Which pressure gives Si3Ge (R3m) the wanted lattice parameter a

I looked for the pressure that gives Si3Ge (R3m) a lattice parameter a of 3.839 Å, allowing 0.003 Å either way. The calculations use PBEsol in VASP. The available runs cover 0, 1, 2, 3 and 4 GPa and nothing in between.

My first calculation is at 0 GPa. It gives 3.880 Å. With the value too high, I used what is known from physics: pressure usually shortens the lattice parameters. That pointed me to 1 GPa, and the run gave 3.866 Å. From a straight line through the last two runs I expect the target near 2.9 GPa, so I go to 3 GPa, the closest available. The result is 3.839 Å. This lies close enough to the target of 3.839 Å, and I stopped after three runs.

The table below gives every run, in the order in which I ran them.

| pressure (GPa) | a (Å) |
|---|---|
| 0 | 3.880 |
| 1 | 3.866 |
| 3 | 3.839 |